# Tuning the density of Sr4PtO6 (R-3c) by strain along [1-100] under uniaxial stress

This memo records a search for the strain along [1-100] under uniaxial stress at which Sr4PtO6 (R-3c) reaches a density of 6.65 g/cm³, give or take 0.01 g/cm³. All runs use PBEsol in VASP. My runs are limited to -2, -1, 0, +1 and +2 %.

At 0 % the result is 6.62 g/cm³. The value so far is too low. Since stretching a crystal usually lowers its density, I moved to −2 %, which gave 6.68 g/cm³. The straight line through the last two results meets the target at about −1.0 %. At −1 %, the closest setting, the result is 6.65 g/cm³. That is within tolerance, so I stopped there.